## Screening crystals of two elements for a target minimum direct gap

Using WC in Elk, we calculate the minimum direct gap of 11 crystals of two elements one by one until one reaches 2.0 eV within 0.2 eV. Before these calculations, we relax the crystal structures with PBEsol.

The table lists the mean atomic mass of each candidate, which is already known.

| candidate | structure | mean atomic mass (u) |
|---|---|---|
| CaF2 | fluorite | 26 |
| Si2Ge | P-3m1 | 43 |
| MgTe | NiAs type | 76 |
| Li2O | antifluorite | 10 |
| CaTe | rock salt | 84 |
| KCl | rock salt | 37 |
| ZnS | P6_3mc | 49 |
| BAs | zinc blende | 43 |
| NbN | I4_1md | 53 |
| Li2S | antifluorite | 15 |
| AlN | zinc blende | 20 |

The choice follows a trend in earlier results for crystals of two elements: a higher mean atomic mass usually comes with a smaller minimum direct gap.

Li2O comes first and gives 5.3 eV. Since the value lies above the target, we choose a higher mean atomic mass and calculate ZnS (49 u), which gives 2.1 eV. The search therefore ends with this crystal after two runs.